**Elemental crystals: which one has the wanted minimum optical phonon frequency**

The question is which of 8 elemental crystals has a minimum optical phonon frequency of 192.20 cm⁻¹, within 6.00 cm⁻¹. The minimum optical phonon frequency is calculated with r2SCAN+rVV10 in VASP, one candidate at a time.

For reference, the table gives the volume per atom of all candidates. The numbers are from earlier calculations.

| candidate | structure | volume per atom (Å³) |
|---|---|---|
| S | P3_221 | 24.7 |
| As | R-3m | 21.9 |
| Yb | hcp | 39.2 |
| Te | P3_121 | 34.4 |
| Zr | hcp | 23.3 |
| Te | P3_221 | 34.4 |
| Be | hcp | 7.9 |
| Fe | hcp | 9.8 |

Candidates are chosen with one trend in mind. In earlier results for elemental crystals, those with a larger volume per atom mostly show a lower minimum optical phonon frequency.

The first candidate is Fe. Its minimum optical phonon frequency comes out as 245.28 cm⁻¹.

The value exceeds the target. The search moves to a larger volume per atom. Zr has 23.3 Å³ and gives 87.57 cm⁻¹.

The value is too low. The next crystal, As, has a smaller volume per atom of 21.9 Å³. The result is 195.17 cm⁻¹.

The result is within the tolerance of the target. This crystal is the answer, found after three runs.